### A crystal with the wanted formation energy among crystals that contain oxygen

The target was a formation energy of -3.30 eV/atom, within 0.06 eV/atom. The candidates were 10 crystals that contain oxygen. I calculated one at a time, with revPBE in VASP.

These are the known mean atomic masses of the candidates:

```
candidate   structure  mean atomic mass (u)
HfO2         P4_2/nmc                 70.16
CaLaTi2O6       Fm-3m                 37.07
KYHf2O6          Amm2                 58.10
Sr2HfSnO6       Fm-3m                 56.84
CaLaRu2O6       Fm-3m                 47.71
VBe3O4          Pm-3m                 17.75
Sr3MgNb2O9      P-3m1                 41.13
MgSiO3            R3c                 20.08
Mg3VO4          Pm-3m                 23.48
Sr2HfPbO6       Fm-3m                 65.69
```

I chose by mean atomic mass. In earlier results for crystals that contain oxygen, crystals with a higher mean atomic mass mostly have a lower formation energy.

I started with Mg3VO4, which gave -2.29 eV/atom. Too high. Next was Sr2HfSnO6, with a higher mean atomic mass of 56.84 u. The result was -2.63 eV/atom. The result was above the target. So I went to a higher mean atomic mass and chose Sr2HfPbO6 (65.69 u). That gave -2.34 eV/atom. Sr2HfPbO6 went the wrong way, despite the rule of thumb. Mean atomic mass clearly isn't the whole story. The search continued. Since the value is above the target, a candidate with a higher mean atomic mass follows: HfO2, at 70.16 u. Result: -3.33 eV/atom. This one fits, so I stopped here.